### Search for the biaxial strain in its plane that gives HfBrN (single layer) a target electron affinity

At which biaxial strain in its plane does HfBrN (single layer) have an electron affinity of 4.5 eV? A deviation of up to 0.1 eV is accepted. The search uses revTPSS calculations run in VASP 6.6.1. Each crystal structure was first relaxed with PBEsol. The present values were calculated afterwards. The set of accessible settings is limited to 0, +1, +2 and +3 %.

The search starts at 0 %. The result is 4.0 eV.
Step one took the extreme setting. The value came out too low. This leaves settings on a single side. +2 % is chosen next. The result is 4.3 eV.
The last two results define a straight line. It meets the target near +3.3 %. The next run is at +3 %, the nearest available setting, and gives 4.5 eV.
This value is within the tolerance around the target of 4.5 eV. The search is complete after three runs.

Below, the runs are listed in the order in which they were carried out.

| strain (%) | electron affinity (eV) |
|---|---|
| 0 | 4.0 |
| 2 | 4.3 |
| 3 | 4.5 |